The question was which of 14 films with (11-20) faces had an electron affinity of 4.565 eV, within 0.060 eV. The electron affinity was calculated for one candidate at a time with PBE+D3 in CP2K. These calculations were based on structures that had earlier been relaxed with PBEsol.

Earlier calculations had provided the band gap for every candidate. These values are given in the following table.

| candidate | crystal structure | film | band gap (eV) |
|---|---|---|---|
| Zn3Cd2Te2S3(11-20) | R3m | 6.1 Å | 1.9 |
| Si3GeSn2(11-20) | P3m1 | 6.2 Å, H-capped | 1.5 |
| CdHgTeSe(11-20) | R3m | 4.5 Å | 1.7 |
| GaIn4As3P2(11-20) | R3m | 6.3 Å | 0.5 |
| ZnS(11-20) | R3m | 5.7 Å | 2.8 |
| AlGaAsN(11-20) | R3m | 7.1 Å | 0.5 |
| Ga2In3As2P3(11-20) | R3m | 6.1 Å | 0.5 |
| Al2Ga3P5(11-20) | R3m | 3.9 Å | 2.0 |
| AlGaBi2(11-20) | P3m1 | 11.2 Å | 0.5 |
| Ba2Ag2BiP(11-20) | P-6m2 | 9.4 Å | 0.6 |
| Ga4InSb5(11-20) | R3m | 8.8 Å | 0.6 |
| Ge3Sn(11-20) | R3m | 6.3 Å, H-capped | 1.1 |
| LaAlO3(11-20) | R-3c | 5.4 Å | 3.8 |
| Mg2ZnO3(11-20) | P-3m1 | 7.5 Å | 1.1 |

Among films with (11-20) faces, earlier results had shown that a larger band gap was mostly accompanied by a smaller electron affinity. I used this to choose the next candidate. For the first candidate, Ga4InSb5(11-20), the calculation gave an electron affinity of 3.916 eV. This was too low, so a crystal with a smaller band gap was tried next: GaIn4As3P2(11-20), with a band gap of 0.5 eV. It gave 4.569 eV. This was the crystal that had been sought, and the search ended there.